Target: a density of 6.9 g/cm³ for MgPb4Te2Se3 (Cm), within 0.1 g/cm³. Variable: share of Pb replaced by Sn. Method: PBE in VASP 6.6.1. The calculations can be done at 0, 25, 50, 75 and 100 % and at no other setting.

First run: 75 %, giving 6.1 g/cm³. A second run is needed to find the direction, since the value is too low. At 25 % it gives 6.9 g/cm³. This lies within the tolerance. The search ends.